Problem: at which pressure does the density of CaCO3 (R-3c) reach 2.95 g/cm³, within 0.01 g/cm³? Calculations with PBEsol in VASP 6.6.1 answer this. Runs can be carried out at 0, 2.5, 5 and 7.5 GPa and at no other setting.

At 0 GPa, the first run yields 2.72 g/cm³.
The last result is too low, and pressure raises the density. Accordingly, 2.5 GPa is tried next. It yields 2.81 g/cm³.
Fitting a straight line to the last two runs gives roughly 6.4 GPa. The closest setting is 7.5 GPa, where the value is 2.96 g/cm³.
The deviation from the target 2.95 g/cm³ is within the tolerance. The search ends here.

The runs described above are listed below in the order in which they were made.

| pressure (GPa) | density (g/cm³) |
|---|---|
| 0 | 2.72 |
| 2.5 | 2.81 |
| 7.5 | 2.96 |